The task is to find, among 11 crystals of space group P-62m that contain silicon, a crystal with a longitudinal speed of sound of 5.4 km/s, within 0.1 km/s. The longitudinal speed of sound is computed for one candidate after another, using PET-OMat-S in UPET 0.3.1.

Each candidate's mean atomic mass is given below. These values are known before the search begins.

| candidate | mean atomic mass (u) |
|---|---|
| Ti3V3Si2Ge | 47.2 |
| PdPtSi | 109.9 |
| VNiSi | 45.9 |
| RuWSi | 104.3 |
| VPtSi | 91.4 |
| HfTiSi | 84.8 |
| Ti3Nb3SiGe2 | 66.2 |
| Ti3Ta3SiGe2 | 95.5 |
| TiMoSi | 57.3 |
| TiNiSi | 44.9 |
| VPdSi | 61.8 |

Among crystals of space group P-62m that contain silicon, a higher mean atomic mass mostly goes with a lower longitudinal speed of sound. This is known from earlier results. It helps us choose the next candidate.

The search begins with PdPtSi, which gives 4.6 km/s. That value is too low. A lower mean atomic mass should help, so we try VPtSi (91.4 u). The result is 5.2 km/s. From the last two points, a straight line predicts a mean atomic mass of roughly 85.2 u. The nearest remaining crystal is HfTiSi, with 84.8 u. It yields 5.4 km/s. The value 5.4 km/s for HfTiSi lies within the tolerance. So HfTiSi is the answer, found after three runs.